Which of 13 films that contain gallium has an ionisation energy of 4.93 eV, within 0.10 eV? We answer this by calculating candidates one by one with LDA in SIESTA 5.4.2. The crystal structures had been relaxed beforehand with PBE. Earlier calculations provide the band gap of each candidate, and we list these values here.

| candidate | crystal structure | film | band gap (eV) |
|---|---|---|---|
| Ga3SbAsP(11-20) | P3m1 | 4.1 Å | 1.46 |
| Ga2InSbAs2(11-20) | P3m1 | 8.6 Å | 0.81 |
| GaAlSb2(010) | Cm | 11.0 Å | 0.61 |
| Ga2AsP(11-20) | R3m | 6.0 Å | 0.36 |
| Ga5SbAs2P2(11-20) | R3m | 4.1 Å | 1.56 |
| AlGaO3(10-11) | R-3 | 12.2 Å | 2.38 |
| Ga2Ge2O7(001) | C2/c | 9.3 Å | 2.64 |
| GaAs(10-10) | wurtzite | 14.0 Å | 0.67 |
| Al2GaSb3(11-20) | P3m1 | 4.4 Å | 1.33 |
| MgGaInO4(11-20) | R3m | 5.1 Å | 1.38 |
| Ga3SbAs2(010) | Imm2 | 12.6 Å | 0.52 |
| GaIn5As6(010) | Cm | 6.5 Å | 0.59 |
| GaSb(110) | zinc blende | 17.6 Å | 0.33 |

Since earlier results for films that contain gallium show that a larger band gap mostly goes with a higher ionisation energy, this trend serves as a guide in the search.

The first candidate is GaAlSb2(010), and its ionisation energy comes out as 4.75 eV. That falls short, so a crystal with a larger band gap is next. For Ga2InSbAs2(11-20), with a band gap of 0.81 eV, we find 4.92 eV. That settles the search: this crystal is the one that was looked for.